**Pressure as a means of setting the band gap of LiZnP (half-Heusler)**

The following runs, performed with PBEsol in VASP 6.6.1, seek the pressure that brings the band gap of LiZnP (half-Heusler) to 0.98 eV, with a tolerance of 0.02 eV. Calculations are available only at the following settings: 0, 3, 6 and 12 GPa.

Starting at 6 GPa, the value obtained is 1.02 eV.

The value is too high, and one run alone does not indicate how the setting should change. A second calculation at 12 GPa yields 0.91 eV.

Between the neighbouring settings 6 GPa and 12 GPa the result passes the target of 0.98 eV, but neither setting comes within the tolerance. The setting 6 GPa gives the closest value, 1.02 eV. Interpolating linearly, the target would be reached at roughly 8.2 GPa.